Goal: a work function of 2.920 eV for ZrTiN2 (R-3m), within 0.020 eV, by choice of thickness of a film with (11-20) faces. The runs are done with PBE in CP2K 2026.2. All structures had been relaxed beforehand with PBEsol. Only the settings 4.7, 6.2, 7.8 and 9.3 Å are available for runs.

The search begins at 7.8 Å, with a result of 2.744 eV. Since the value is too low and the direction is unknown, we try 4.7 Å. This gives 3.022 eV. We now know the answer lies between 4.7 Å and 7.8 Å. At 6.2 Å the result is 2.907 eV. This meets the target of 2.920 eV within the tolerance, and the search stops.